The problem is to find which of 15 crystals that contain ruthenium has a density of 10.6 g/cm³, within 0.2 g/cm³. The density is calculated with PET-OMat-S in UPET 0.3.1, for one candidate at a time. The table below gives the mean atomic mass of every candidate, which is known beforehand.

| candidate | structure | mean atomic mass (u) |
|---|---|---|
| NiPtRu3Si5 | P4mm | 70 |
| MnPd2Ru | Pmmm | 92 |
| MnRu3 | P4/mmm | 90 |
| ZrNbRu2Si2 | Pm | 74 |
| Al2FeRuO6 | R3 | 31 |
| RhRu5 | P-3m1 | 101 |
| Al6Cu2Ru | P-3m1 | 43 |
| NiRu3Si8 | Pm-3m | 49 |
| Al4CoNi2Ru | R-3m | 48 |
| Al5Ru3Mo3 | Cm | 66 |
| YRu2Si2 | I4/mmm | 69 |
| Co2PdRu | P4/mmm | 81 |
| RuMo5N6 | P-3m1 | 55 |
| ZnRuP2 | R3m | 57 |
| Co3NiRuSi10 | Cm | 41 |

Among crystals that contain ruthenium, a higher mean atomic mass has mostly gone together with a higher density in earlier results. We use this tendency to choose among the candidates.

The first calculation, for ZrNbRu2Si2, yields a density of 7.9 g/cm³. Since the value is too low, the next candidate should have a higher mean atomic mass. We choose MnPd2Ru (92 u), which gives 10.5 g/cm³. This meets the requirement, and the search is complete after two runs.